Calculations with PBE in VASP 6.6.1, done one candidate at a time, are used to find which of 10 crystals that contain niobium has a density of states near the Fermi level of 0.88 states/eV per atom within 0.03 states/eV per atom. The table lists the volume per atom for each candidate, known from earlier calculations.

| candidate | volume per atom (Å³) |
|---|---|
| NbIr (Pmma) | 16.3 |
| Ta2Nb4CN2 (C2) | 13.7 |
| TiNbCN (P4/mmm) | 10.5 |
| NbCrN2 (P3m1) | 12.0 |
| NbAl2Ni (I-4m2) | 14.8 |
| ScNbNi2 (Pm) | 15.4 |
| NbWCN (Pmm2) | 10.8 |
| TiNbAl6 (C2/m) | 16.0 |
| Ti2TaNbSi4 (Pmmm) | 15.3 |
| Sr2NbPO6 (P4/mmm) | 12.9 |

In earlier results for crystals that contain niobium, crystals whose volume per atom is larger mostly had a higher density of states near the Fermi level. The search follows this rule within the family. The first candidate is NbCrN2, with a density of states near the Fermi level of 0.53 states/eV per atom. The value is below the target. A candidate with a larger volume per atom, NbAl2Ni at 14.8 Å³, gives 0.87 states/eV per atom. This is the crystal the search was looking for, found after two runs.